Among 11 crystals that contain nitrogen, we search for a band gap of 4.0 eV, with a tolerance of 0.2 eV. The band gap is calculated for one candidate after another, with GLLB-SC in GPAW. The relaxation of the structures was done beforehand, with HSE06. The mean atomic mass of each candidate is already known. It is listed below.

| candidate | structure | mean atomic mass (u) |
|---|---|---|
| Ge3Sn3N8 | Imm2 | 49 |
| YN | rock salt | 51 |
| CdHg2C3N6 | C2/m | 53 |
| SiGe2Sn3N8 | Cm | 46 |
| MgCN2 | R-3m | 16 |
| Si3Ge3N8 | C2 | 30 |
| AlN | wurtzite | 20 |
| BN | zinc blende | 12 |
| SrCa2PN | P4/mmm | 43 |
| CuCSN | P6_3mc | 30 |
| Mg3BN3 | P4/mmm | 18 |

Earlier results for crystals that contain nitrogen show a trend. Those with a higher mean atomic mass mostly have a smaller band gap. I used this to choose the next candidate. For BN, the first candidate, we get 6.6 eV. That value is too high. We move to a higher mean atomic mass and take CuCSN, whose mean atomic mass is 30 u. The result is 3.9 eV. The value is close enough to 4.0 eV. This crystal is the answer.